This entry follows a search through 14 crystals that contain bismuth for a maximum zone-centre phonon frequency without LO shift of 558 cm⁻¹, within 30 cm⁻¹. Each candidate is calculated in turn with MACE-MPA-0, using MACE 0.3.16. The table below lists the bulk modulus of each candidate, as found in earlier calculations.

| candidate | structure | bulk modulus (GPa) |
|---|---|---|
| NbSi2BiO8 | I-4m2 | 175.8 |
| NiBi4 | P4/nbm | 44.7 |
| AlInBiAs | P3m1 | 39.6 |
| BaCa2Bi2 | Cmc2_1 | 28.1 |
| AgBi3 | Cu3Au type | 46.5 |
| GaNi3Bi | P-6m2 | 112.2 |
| Co3Bi2P2 | C2/m | 59.3 |
| RuBiO3 | R3m | 117.5 |
| CuAgSnBi | P3m1 | 51.6 |
| NaBi3 | Cu3Au type | 41.7 |
| ScAlBi2O6 | C2/m | 110.6 |
| Bi4SbBrO4 | C2/m | 67.2 |
| TaSi2BiO8 | I-4m2 | 192.1 |
| MgZrBi2 | R-3m | 50.9 |

For crystals that contain bismuth, earlier results point to a rule: a higher bulk modulus usually means a higher maximum zone-centre phonon frequency without LO shift. That guides the choice of candidates. Starting with CuAgSnBi, we get 149 cm⁻¹. Too low. We move to a higher bulk modulus and try RuBiO3 (117.5 GPa), which gives 553 cm⁻¹. That matches the target of 558 cm⁻¹, so the search ends here.